Selecting among crystals that contain nitrogen by estimated Vickers hardness

This part of the data set looks for a crystal among 13 crystals that contain nitrogen whose estimated Vickers hardness is 32.18 GPa, to within 1.00 GPa. Candidates are calculated one after the other with PBEsol in VASP 6.6.1.

The table below shows the formation energy of every candidate, as known from earlier calculations.

```
candidate          formation energy (eV/atom)
B3AsN2 (I-4m2)                          -0.31
AlGa2B3N6 (Cm)                          -0.76
Ga3In2N5 (R3m)                          -0.31
GaIn2N3 (I-4m2)                         -0.18
Al5GaAsPN4 (P3)                         -0.78
Al2GaIn3N6 (P3m1)                       -0.52
AlIn2P2N (Imm2)                         -0.25
Si5SnN8 (R-3m)                          -0.82
GaBN2 (P-4m2)                           -0.68
Ga3As2N (Cmc2_1)                        -0.30
AlIn2AsN2 (Imm2)                        -0.28
GaIn3N4 (P-4m2)                         -0.14
B4PN3 (Pm)                              -0.68
```

In earlier results for crystals that contain nitrogen, a lower estimated Vickers hardness mostly appears together with a higher formation energy, and the search used this relation to decide which candidates to calculate.

A first calculation, for AlIn2AsN2, returns 7.13 GPa. Since the value lies below the target, the search moves to a lower formation energy and takes Si5SnN8 (-0.82 eV/atom), which yields 31.91 GPa. With 31.91 GPa, Si5SnN8 meets the target of 32.18 GPa after two runs.